Using PBE in VASP 6.6.1, I looked for the share of Bi replaced by Sb at which the film height of Bi2Te2Se (single layer) equals 7.404 Å to within 0.008 Å. Only the following settings could be computed: 0, 25, 50, 75 and 100 %.

I started at 75 % and got 7.351 Å. Since the value is too low and one run cannot show the direction, I added a run at 50 %. It gives 7.398 Å. With 7.398 Å at 50 %, I have reached 7.404 Å within the tolerance, after two runs.